A target transverse speed of sound among crystals of space group P4/mmm

Among 16 crystals of space group P4/mmm, the aim is to find a crystal with a transverse speed of sound of 3.7 km/s, within 0.1 km/s. Each candidate is calculated in turn, using PBEsol in the unnamed plane-wave code. Each candidate's mean atomic mass is already known and serves as a guide. The values are listed below.

| candidate | mean atomic mass (u) |
|---|---|
| InMo3 | 100.67 |
| TiAlCu2 | 50.49 |
| MnAl2Ir | 75.28 |
| AlRh2W | 104.16 |
| AlGa4Co5 | 60.05 |
| Zr2TiTaN4 | 58.41 |
| Ba2ZrHfO6 | 64.04 |
| Ti2CuW | 85.78 |
| ZnPbSeS | 95.90 |
| CdPbSe2 | 119.39 |
| ZrCrN2 | 42.81 |
| TiNbAl2 | 48.68 |
| NbWMo2 | 117.16 |
| Ti2CN | 30.44 |
| GaPd5P | 90.40 |
| LaYGa2O6 | 46.33 |

Among crystals of space group P4/mmm, earlier results show that those with a higher mean atomic mass mostly have a lower transverse speed of sound. This guides the choice of the next candidate.

Beginning with GaPd5P, the workflow obtains a transverse speed of sound of 2.7 km/s. Since the result lies below the target, a crystal with a lower mean atomic mass is taken next: AlGa4Co5, at 60.05 u, which gives 3.1 km/s. With the last result too low, LaYGa2O6 is chosen next for its lower mean atomic mass of 46.33 u. Its calculation gives 4.0 km/s. A linear estimate based on the last two results points to a mean atomic mass of about 50.90 u, so TiAlCu2, whose mean atomic mass of 50.49 u is nearest among those left, is calculated next. It gives 3.2 km/s. This is too low, so the next candidate should have a lower mean atomic mass. The choice is TiNbAl2, whose mean atomic mass is 48.68 u, and it gives 3.7 km/s. This crystal is therefore the one the search was looking for, and the search ends after five runs.